The question here is at which strain along [001] under uniaxial stress the mean nearest-neighbour distance of Pd3IrSi4 (Pm) reaches 2.437 Å, within 0.001 Å. We answer it with PBE calculations in VASP 6.6.1. The available settings are limited to -1.5, 0, +1.5 and +3 %.

The first run, at 0 %, gives 2.432 Å.

Our current value is too low, and stretching a crystal usually moves its atoms apart. The search therefore moves to +3 %, which gives 2.443 Å.

A linear estimate from the last two runs points to about +1.4 %. The nearest setting we can use is +1.5 %, and it gives 2.437 Å.

The result is close enough to the target, so we are done after three runs.